# Finding the biaxial strain in the (111) plane that gives Cs (bcc) a chosen strain normal to the plane

The aim is to find the biaxial strain in the (111) plane at which Cs (bcc) has a strain normal to the plane of -1.402 %, within 0.300 %. The runs were made with PBEsol in GPAW 26.7.0. For this question the available settings are -3, -1.5, +1.5 and +3 %. No other values can be computed.

The search starts at +3 %, with a result of -2.560 %. Here the value is too low, and a crystal that is stretched in a plane usually gets thinner across it. This points to -1.5 % as the next setting, which yields 1.493 %. Drawing a straight line through the two latest points puts the target at roughly +1.7 %. At +1.5 %, the nearest available setting, the result is -1.458 %. The target, -1.402 %, is reached within the tolerance, so the search ends.